The aim is an electron affinity of 3.194 eV for SiGe (zinc blende), within 0.030 eV. The thickness of a hydrogen-capped film with (110) faces required is searched for with PBE in SIESTA 5.4.2. Prior to these calculations, the structures had been relaxed with PBEsol. Calculations are available for 3.9, 5.9, 7.9 and 9.8 Å only.

At 3.9 Å, the first run yields 2.683 eV. A value that is too low was obtained in the first run, which used the extreme setting. Only one side is therefore left, and 5.9 Å is run next, giving 3.045 eV. The direction was correct, though the target was not yet reached. At 9.8 Å, further along, 3.312 eV is obtained. Since the target is bracketed by the runs at 5.9 Å and 9.8 Å, the next run is made at 7.9 Å, between the two. It yields 3.213 eV. With this, the tolerance is satisfied. In total, four runs were made.

The runs are summarised in the following table, in the order in which they were carried out.

```
thickness (Å),electron affinity (eV)
3.9,2.683
5.9,3.045
9.8,3.312
7.9,3.213
```